Finding the pressure that gives La (P6_3/mmc) a target change in volume per atom

For La (P6_3/mmc), the change in volume per atom should come to -3.4 %, within 0.2 %. Calculations with PBEsol in Quantum ESPRESSO 7.5 determine the pressure needed. Calculations are available only at the following settings: 0.5, 1, 1.5 and 2 GPa.

We start at 2 GPa and obtain -6.3 %. The opening run took the outermost setting and fell short of the target. This leaves a single direction open. Moving to 1 GPa gives -3.3 %. The result is close enough to the target of -3.4 %, and the search stops here. An interpolation between the runs gives about 1.033 GPa for exactly -3.4 %.